**Finding the biaxial strain in the (001) plane at which Al2O3 (C2/m) reaches a target minimum direct gap**

This section seeks the biaxial strain in the (001) plane that brings the minimum direct gap of Al2O3 (C2/m) to 4.29 eV, within 0.03 eV. The calculations are done with WC in GPAW. Before these calculations, all structures were relaxed with PBEsol. Within this work, runs are possible at 0, +1, +2 and +3 % and at no other settings.

With 0 % as the first setting, the result is 4.86 eV.

A value that is too high at an end of the range leaves just one direction to go. So the search moves to +1 %. This run gives 4.68 eV.

Linear estimation from the last two runs gives about +3.2 %. Of the available settings, +3 % lies nearest, and it yields 4.28 eV.

This is within the tolerance, so the search ends here.